My aim in this section is to find the share of Mo replaced by Fe at which MoTe2 (R3m) attains a lattice parameter a of 3.5401 Å, to within 0.0005 Å. The calculations were done with rev-vdW-DF2, using VASP. The available data are limited to the settings 0, 8.33, 14.29 and 25 %.

A first calculation at 25 % yields 3.5591 Å.

I began at one end of the range of settings, and the result there was too high. All remaining candidates lie on the opposite side, so the second run uses 8.33 %. It gives 3.5414 Å.

The direction was right, the distance too small. Going on to 0 %, I find 3.5402 Å.

This lies within the tolerance of the target, so I end the search here, after three runs.